We look for the thickness of a film with (11-20) faces at which GaInAs2 (R3m) has an ionisation energy of 5.266 eV. A deviation of up to 0.003 eV is accepted. Each run is an HSE06 calculation with the unnamed code. The crystal structures were relaxed beforehand with r2SCAN. The list of possible settings is fixed: 6.2, 8.3, 10.4 and 12.5 Å. Runs at other settings are not possible.

At 6.2 Å, the first calculation gives 5.341 eV. Run one sat at the edge of the available settings. The value it gave was too high. So the search can only move one way from here. Next up is 8.3 Å, which gives 5.331 eV.

The last step went the right way but not far enough. The next run is further on, at 12.5 Å. It gives 5.259 eV. The runs at 8.3 Å and 12.5 Å lie on either side of the target. A run at 10.4 Å, between them, gives 5.267 eV. This matches 5.266 eV within the tolerance. No further runs are needed.